Using SevenNet-l3i5 in SevenNet, we calculate the maximum zone-centre phonon frequency without LO shift of 14 crystals that contain lead one by one until one reaches 422.49 cm⁻¹, within 20.00 cm⁻¹. Earlier calculations give the mean nearest-neighbour distance for every candidate, as listed below.

| candidate | mean nearest-neighbour distance (Å) |
|---|---|
| ScNbPb2O6 (Amm2) | 2.055 |
| HfSnPb2O6 (P4/mmm) | 2.235 |
| ScTaPb2O6 (Pmm2) | 2.064 |
| TiPbTeO2 (P4/mmm) | 2.380 |
| La6ZnPbC2 (P4/mmm) | 2.831 |
| Zr2Pb3O7 (I4/mmm) | 2.223 |
| Si6SnPb (P-42m) | 2.482 |
| TiPbN2 (P-6m2) | 2.217 |
| NbAlPb2O6 (P4/mmm) | 2.112 |
| TiPbSeO2 (Pmm2) | 2.164 |
| Ta2Sn2Pb4O13 (Imm2) | 2.091 |
| TiRuPb2O6 (I4/m) | 2.124 |
| Si5SnPbC5 (Pm) | 1.964 |
| La2SnPbO6 (R-3) | 2.205 |

Within crystals that contain lead, the maximum zone-centre phonon frequency without LO shift has mostly been lower where the mean nearest-neighbour distance is larger, according to earlier results. This rule, limited to crystals that contain lead, steers the choice of candidates. The first calculation, for TiRuPb2O6, gives a maximum zone-centre phonon frequency without LO shift of 759.26 cm⁻¹. Because this is too high, we try Si6SnPb, which has a larger mean nearest-neighbour distance (2.482 Å), and obtain 429.74 cm⁻¹. This crystal is the one that was looked for, so the search ends here.